Among 8 crystals that contain silicon, one with a mean nearest-neighbour distance of 1.876 Å within 0.030 Å is sought. Candidates are calculated one after another using r2SCAN in GPAW 26.7.0.

The mean atomic mass of each candidate is already known and is listed below.

\begin{tabular}{lrr}
\hline
candidate & structure & mean atomic mass (u) \\
\hline
ZnIn2SiO6 & P-6m2 & 42 \\
HfSi2GeO8 & P3m1 & 36 \\
Nb8Ni2SiSn & P422 & 84 \\
Au2HgSiTe4 & I-42m & 142 \\
WSiGe & Cmcm & 95 \\
V10Si3Ge3 & P-62m & 51 \\
SiGe & Ama2 & 50 \\
SiGe5N8 & F-43m & 36 \\
\hline
\end{tabular}

Earlier calculations on crystals that contain silicon indicate that mean atomic mass and mean nearest-neighbour distance mostly rise together: a higher mean atomic mass usually accompanies a larger mean nearest-neighbour distance. The candidates are chosen accordingly. Calculated first, Nb8Ni2SiSn has a mean nearest-neighbour distance of 2.568 Å. As the result exceeds the target, the next candidate has a lower mean atomic mass. This is HfSi2GeO8, at 36 u, which gives 1.660 Å. Following a straight line through the two most recent results leads to a mean atomic mass near 47 u. The next candidate is therefore SiGe, at 50 u, giving 2.383 Å. By a linear estimate, the target corresponds to a mean atomic mass of about 40 u. ZnIn2SiO6, whose mean atomic mass of 42 u is nearest among the remaining candidates, yields 1.898 Å. This crystal thus meets the target of 1.876 Å within the tolerance and ends the search after four runs.